# Matching a target formation energy within crystals that contain cobalt

Target: a formation energy of -0.59 eV/atom, within 0.04 eV/atom. Candidates: 14 crystals that contain cobalt. I calculate them one by one with PBE, in the unnamed code.

The mean atomic mass is known in advance for all candidates:

| candidate | mean atomic mass (u) |
|---|---|
| Al9Co2 (P2_1/c) | 32.79 |
| Fe3Co2Pt (P2/m) | 80.08 |
| Co6Ni5Cu (P3m1) | 59.22 |
| CoNi5CuPt (I2_12_12_1) | 76.38 |
| TiCoGe (P-62m) | 59.81 |
| Al2In2CoAu (R-3m) | 89.92 |
| MnCo6Ni5 (P3m1) | 58.50 |
| Co9Ag (Amm2) | 63.83 |
| CoNi3O6 (R3) | 33.10 |
| Fe3CoNi2 (C2/m) | 57.31 |
| Co3Ir (R-3m) | 92.25 |
| Co3NiO6 (R3) | 33.15 |
| CoNiPdIrSi8 (R3m) | 53.41 |
| HfCo2WO8 (Amm2) | 50.68 |

I rely on a trend seen in earlier results for crystals that contain cobalt: a higher mean atomic mass usually means a higher formation energy.

1. First candidate: HfCo2WO8. Result: -1.70 eV/atom.
2. Below target. The next choice is Al2In2CoAu, with a higher mean atomic mass of 89.92 u, giving -0.21 eV/atom.
3. A straight line through the last two results puts the target at a mean atomic mass of about 79.91 u. Of those left, Fe3Co2Pt comes nearest, at 80.08 u. It gives -0.07 eV/atom.
4. The result for Fe3Co2Pt moved away from the target, against the rule of thumb. So the mean atomic mass is not all that counts. I continue. As the last result is too high, TiCoGe, with a lower mean atomic mass (59.81 u), was calculated next and gave -0.60 eV/atom.

That matches -0.59 eV/atom, so the search ends here.